### Search over pressure for a target band gap of ZrHfSi2O8 (I-4m2)

Calculations with PBEsol in the unnamed code were used to find the pressure giving ZrHfSi2O8 (I-4m2) a band gap of 4.957 eV, within 0.020 eV. Only the settings 0, 3, 6 and 12 GPa were available for the runs.

At 0 GPa, the first run gave 4.774 eV. With the first run already at the end of the available settings and its result too low, only one side was left to search. The run at 3 GPa followed and gave 4.843 eV. A linear estimate from the last two runs put the target at about 8.0 GPa. The run was made at 6 GPa, the nearest available, and gave 4.909 eV. The direction was right but the step too short. The next run, at 12 GPa, gave 5.028 eV. No setting met the tolerance. The target of 4.957 eV lay between the results for the neighbouring settings 6 GPa and 12 GPa, but neither was close enough. The closer of the two was 6 GPa, with 4.909 eV. A straight line between the two results reached the target at about 8.4 GPa.